Among 12 crystals that contain arsenic, one with a density of 10.4 g/cm³, within 0.2 g/cm³, is to be found. Candidates are calculated one at a time with MACE-MPA-0 in MACE. Listed below is the mean atomic mass of each candidate, known beforehand.

| candidate | mean atomic mass (u) |
|---|---|
| CaNi2As2 (I4/mmm) | 61.46 |
| Ta4SbAs3O16 (P2) | 55.26 |
| Cd2AsH (P4/mmm) | 75.19 |
| Al6GaSbAs6 (R3m) | 57.35 |
| Al2In2As3P (Fmm2) | 67.42 |
| SrNiWAs2 (I-4m2) | 96.00 |
| CoRhAs (Pnma) | 78.92 |
| AlIn5As5P (Pm) | 83.89 |
| AlGa2SbAs2 (P3m1) | 73.01 |
| CdSiAs2 (I-42d) | 72.58 |
| PtAs2 (Pa-3) | 114.97 |
| AlGa2In2As5 (I-4m2) | 77.07 |

The choice was guided by earlier results for crystals that contain arsenic: where the mean atomic mass is higher, the density is mostly higher as well.

AlGa2In2As5 is calculated first. Its density comes out as 4.9 g/cm³.

Since the last value falls short of the target, a candidate with a higher mean atomic mass is chosen. PtAs2 (114.97 u) gives 10.4 g/cm³.

With this, a crystal matching the target of 10.4 g/cm³ is identified. The search ends here.